**Looking through crystals that contain indium for a given maximum zone-centre phonon frequency without LO shift**

Which of these 12 crystals that contain indium has a maximum zone-centre phonon frequency without LO shift of 246.99 cm⁻¹, within 20.00 cm⁻¹? The maximum zone-centre phonon frequency without LO shift is calculated for one candidate at a time with PW91 in SIESTA.

The table below gives the mean atomic mass of each candidate, which is known beforehand.

| candidate | structure | mean atomic mass (u) |
|---|---|---|
| AlIn2SbP2 | I-4m2 | 73.4 |
| GaInAg2Se4 | Ama2 | 89.5 |
| Li2InNi | F-43m | 46.8 |
| GaInAsN | R3m | 68.4 |
| AlInBi2 | Amm2 | 139.9 |
| AlIn2SbAs2 | I-4m2 | 88.0 |
| InCu2Ag3 | P-6m2 | 94.3 |
| In2AsP | R3m | 83.9 |
| ScInN2 | R-3m | 46.9 |
| InAuP2 | P-4m2 | 93.4 |
| Y2InN3 | P-3m1 | 55.8 |
| InSb | zinc blende | 118.3 |

Earlier results for crystals that contain indium show that those with a higher mean atomic mass mostly have a lower maximum zone-centre phonon frequency without LO shift. We use this to choose the next candidate.

The search opens with GaInAsN, whose maximum zone-centre phonon frequency without LO shift is 463.24 cm⁻¹.

The result is too high. We move to InSb, whose mean atomic mass is higher at 118.3 u, and get 169.99 cm⁻¹.

Drawing a straight line through the last two results, the target should lie near a mean atomic mass of 105.2 u. The closest remaining candidate is InCu2Ag3 (94.3 u), which gave 208.10 cm⁻¹.

By a linear estimate, the target needs a mean atomic mass of about 69.8 u. Among the remaining crystals, AlIn2SbP2 is closest at 73.4 u. Its result is 368.21 cm⁻¹.

The linear estimate is a mean atomic mass of about 89.2 u. GaInAg2Se4, whose mean atomic mass is 89.5 u, comes nearest and gives 238.96 cm⁻¹.

That fits the target of 246.99 cm⁻¹. The crystal is found after five runs.